Which of 10 crystals of four elements has a formation energy of -0.4234 eV/atom, to within 0.0700 eV/atom? We calculate the formation energy for one candidate at a time, using PBE in VASP 6.6.1. From earlier calculations we have the mean nearest-neighbour distance for each candidate. These values are shown below.

| candidate | mean nearest-neighbour distance (Å) |
|---|---|
| Al5GaAs5P (Pmm2) | 2.450 |
| BeCd2Hg2Te5 (R3m) | 2.745 |
| Zr3Ti4MoSi8 (Pmm2) | 2.611 |
| TiTaNbCo9 (Amm2) | 2.540 |
| Mg2AlIn3S8 (R-3m) | 2.500 |
| ZrSnPb2O6 (Pmm2) | 2.148 |
| VWSi2Ge2 (Cmmm) | 2.614 |
| HfIn2CdO6 (P-6m2) | 2.091 |
| BaSr2Ti3O9 (P-3m1) | 2.145 |
| AlGa5As5N (Pm) | 2.311 |

Earlier results give a useful hint here. For crystals of four elements, a larger mean nearest-neighbour distance mostly goes together with a higher formation energy, so we can use the mean nearest-neighbour distance of each candidate to guide the choice. We start with TiTaNbCo9, for which the calculation gives -0.2175 eV/atom. The value lies above the target, so the next candidate should have a smaller mean nearest-neighbour distance. We take Al5GaAs5P, with 2.450 Å, and obtain -0.4820 eV/atom. With this result the search ends, since the crystal matches the target of -0.4234 eV/atom.